Tuning the density of Cd2TeSe (P3m1) by share of Se replaced by S

Using Stillinger-Weber in LAMMPS, we search for the share of Se replaced by S at which Cd2TeSe (P3m1) has a density of 5.48 g/cm³, to within 0.02 g/cm³. Calculations are available only at 0, 25, 50, 75 and 100 %.

The first run, at 0 %, gives 5.83 g/cm³. Because the first run, at the end of the range, produced a value above the target, the search continued on the only side left. The run at 50 % gave 5.66 g/cm³. The change went the right way but fell short. Continuing to 75 % gives 5.57 g/cm³. Drawing a straight line through the last two results gives about 100 % for the target. At 100 %, the nearest setting available, the result is 5.48 g/cm³. The result meets the target of 5.48 g/cm³ within the tolerance, ending the search after four runs.